**Search among crystals of space group R3c for a crystal with a given maximum zone-centre phonon frequency without LO shift**

Calculations with r2SCAN in the unnamed code were run on one candidate at a time to find which of 14 crystals of space group R3c had a maximum zone-centre phonon frequency without LO shift of 853.52 cm⁻¹, within 10.00 cm⁻¹.

The table below gives the known mean atomic mass of each candidate.

```
candidate,mean atomic mass (u)
TiCrO3,29.6
NaNbS3,42.4
ZnSnO3,46.4
NaTaS3,60.0
NaBiO3,56.0
BiFeO3,62.6
CaTiO3,27.2
ScGaO3,32.5
MgSiO3,20.1
ZrCdO3,50.3
Ag3SbS3,77.4
ZnGeO3,37.2
ScCrO3,29.0
LiTaS3,56.8
```

Candidates were picked using a trend seen in earlier results for crystals of space group R3c, where those with a higher mean atomic mass mostly showed a lower maximum zone-centre phonon frequency without LO shift.

For the first candidate, CaTiO3, the calculated maximum zone-centre phonon frequency without LO shift was 830.95 cm⁻¹.

The result was below the target, so the next candidate had a lower mean atomic mass. This was MgSiO3 (20.1 u), which gave 858.66 cm⁻¹.

This crystal met the tolerance, and the search ended with it. In total, two runs were made.